**GaP (zinc blende): thickness of a film with (110) faces required for a given ionisation energy**

For GaP (zinc blende), the ionisation energy is to be brought to 5.27 eV, within 0.01 eV, by choice of thickness of a film with (110) faces. Each run is a calculation with revPBE in GPAW 26.7.0. The crystal structures had been relaxed with PBE beforehand. Runs can be carried out at 3.9, 7.8, 11.7 and 15.6 Å and at no other setting.

At 3.9 Å, the first run yields 5.57 eV. The first run lies at a limit of the range, and its result is too high. Only one direction is left. The run at 7.8 Å gives 5.34 eV. The step was in the right direction but too small. At 11.7 Å, further along, the value is 5.29 eV. The last step went the right way but not far enough, so the next run is at 15.6 Å, further on. It gives 5.27 eV. This meets the target 5.27 eV within the tolerance. The search ends, having taken four runs.